The target was an effective electron mass of 0.31 mₑ, within 0.01 mₑ, and the candidates were 12 crystals of four elements. I calculated them one at a time with LDA in VASP.

The table below lists the band gap of each candidate, taken from earlier calculations.

| candidate | structure | band gap (eV) |
|---|---|---|
| Sc2AlIn2N5 | R3m | 0.9 |
| Ba4ZrPb3O12 | Im-3m | 0.9 |
| CsKH2F4 | I422 | 6.3 |
| ZnAl2SiO6 | I4/m | 1.9 |
| La2AlGaO6 | R-3 | 4.2 |
| Ga4TeSe2S | R3m | 0.6 |
| Sr2HfSnO6 | I4/m | 4.5 |
| AlGa2In2N5 | R3m | 0.9 |
| Sc3AlInN5 | Imm2 | 0.7 |
| SrTi2PbO6 | Fm-3m | 1.9 |
| Ga3InCu4O8 | C2/m | 0.9 |
| Li2SiGeO5 | Cc | 4.2 |

In earlier results for crystals of four elements, the effective electron mass was mostly larger when the band gap was larger, which I used to pick the next candidate.

1. The search began with Li2SiGeO5, for which I got 0.57 mₑ.
2. The result was above the target, so the next candidate needed a smaller band gap. I chose ZnAl2SiO6 (1.9 eV), which gave 0.35 mₑ.
3. Since the value was too high, I went for Sc2AlIn2N5, with a smaller band gap of 0.9 eV. It came out at 0.40 mₑ.
4. The step to Sc2AlIn2N5 led away from the target, against expectation, so the band gap did not tell the whole story. The search continued. Since the value was too high, I went for Ga4TeSe2S, with a smaller band gap of 0.6 eV. It came out at 0.11 mₑ.
5. That was too low, so I took a crystal with a larger band gap next: Sc3AlInN5, with a band gap of 0.7 eV. It gave 0.31 mₑ.

That matched the target of 0.31 mₑ within the tolerance, which made this crystal the answer.